At which biaxial strain in the (0001) plane does Sn2Se3S (P-3m1) have a volume per atom of 24.916 Å³? A deviation of up to 0.100 Å³ is accepted. The search uses MACE-MPA-0+D3(BJ) calculations run in MACE 0.3.16. No runs can be made at settings other than -3, -1.5, 0, +1.5 and +3 %.

The search starts at +1.5 %. The result is 25.498 Å³. The last result was too high. It follows from physics that stretching a crystal usually gives it more volume. The search accordingly proceeds to -1.5 %. The run gives 24.414 Å³. By a straight line through the last two points, the target lies near -0.1 %. 0 % is the nearest setting available. It yields 24.974 Å³. This lies within the tolerance. The search ends after three runs.